Which of the films that contain silicon comes closest to a target net spin moment per atom?

Which of 9 films that contain silicon has a net spin moment per atom of 0.483 μB, within 0.008 μB? The net spin moment per atom is calculated with LDA in GPAW 26.7.0, one candidate at a time. The structures were not relaxed with the same method: that step was done earlier with PBEsol.

Before the search, we gather the density of states near the Fermi level of each candidate from earlier calculations into a table.

```
candidate           crystal structure                    film  DOS within 0.2 eV of the Fermi level (states/eV per atom)
TiVSiGe(100)                        –   7 Å, V at the surface                                                      0.854
CoRuSi2(100)                     P2_1                   9.1 Å                                                      0.488
VSi2(0001)                          –  10 Å, V at the surface                                                      0.823
V2W5Si5Ge3(100)                     –   8 Å, V at the surface                                                      0.747
VCo2Si3(111)                        –  12 Å, V at the surface                                                      0.451
VPtSi(110)               half-Heusler                  10.2 Å                                                      0.839
TiVSi2(100)                         –   7 Å, V at the surface                                                      0.921
Ta2NbV2Si2Ge2(001)                  –  13 Å, V at the surface                                                      0.991
Co4SiGe(010)                   P2_1/m                   7.4 Å                                                      1.175
```

Earlier calculations on films that contain silicon show that the net spin moment per atom mostly increases with the density of states near the Fermi level. This rule, which we apply only to films that contain silicon, guides the choice. For the first candidate, TiVSi2(100), we obtain a net spin moment per atom of 0.000 μB. Since the value is too low, we look for a higher density of states near the Fermi level. Co4SiGe(010), at 1.175 states/eV per atom, gives 0.481 μB. The result fits the target of 0.483 μB, so this is the crystal we wanted. In all, the search took two runs.